For Si (diamond), we ask which biaxial strain in the (001) plane gives a mean nearest-neighbour distance of 2.3324 Å, with a tolerance of 0.0020 Å, and answer it with PBE runs in VASP 6.6.1. Runs can be performed at -3.6, -2.4, -1.2 and 0 %, but not at any intermediate setting.

A first run at 0 % gives 2.3680 Å. The value we have is too high, and stretching a crystal usually moves its atoms apart. This places the next run at −1.2 %, which returns 2.3561 Å. By a linear estimate the target lies near −3.6 %. The nearest setting we can use is −3.6 %, which gives 2.3332 Å. This is within the tolerance, so the search ends here after three runs.